For Ba2Si3Ge (Imm2), we ask which strain along [010] under uniaxial stress gives a density of 4.45 g/cm³, with a tolerance of 0.01 g/cm³, and answer it with PET-OMat-S runs in UPET 0.3.1. Runs can be performed at -1.5, 0, +1.5 and +3 %, but not at any intermediate setting.

At +1.5 %, the first result is 4.48 g/cm³.

The result so far is too high. Since stretching a crystal usually lowers its density, we move to +3 %, which gives 4.45 g/cm³. That result meets the target of 4.45 g/cm³ within the tolerance, and we stop after two runs.